Out of 15 crystals of space group P4mm that contain palladium, we want one whose net spin moment per atom comes to 1.94 μB, with a tolerance of 0.07 μB. The net spin moment per atom is computed with PBEsol in VASP 6.6.1, one candidate after another.

Earlier calculations give the volume per atom for each of the candidates, as listed below.

```
candidate	volume per atom (Å³)
Fe3NiPdPt	12.7
ZnCo3Au3Pd	13.9
CoPdSiGe	13.2
MnFeCo3Pd3	12.5
MnFe2Ni7Pd2	11.5
Ni3PdPt4	13.3
Fe2CoPd	12.1
Fe4Co2NiPd	11.5
AlGaCoPd	12.8
CoNi4Pd2Pt	12.1
Fe3CoNiPd	11.7
MnNi4Pd2Pt	12.4
Mn2Fe3Ni3Pd2	12.2
Co3Pd3Pt2	13.3
Ni3Pd2Pt3	13.3
```

Among crystals of space group P4mm that contain palladium, a larger volume per atom mostly goes with a smaller net spin moment per atom, according to earlier results. That helps us decide which candidate to try. The search begins with Fe3NiPdPt. Its net spin moment per atom is 1.66 μB. To bring the result up, we choose MnFeCo3Pd3, whose volume per atom of 12.5 Å³ is smaller. Its result is 1.50 μB. The result for MnFeCo3Pd3 breaks the rule of thumb, a reminder that the volume per atom is not the only factor. The search continues. Since the result is too low, the next candidate should have a smaller volume per atom. We take Fe2CoPd (12.1 Å³) and get 1.88 μB. With this result, the crystal we were after has been found.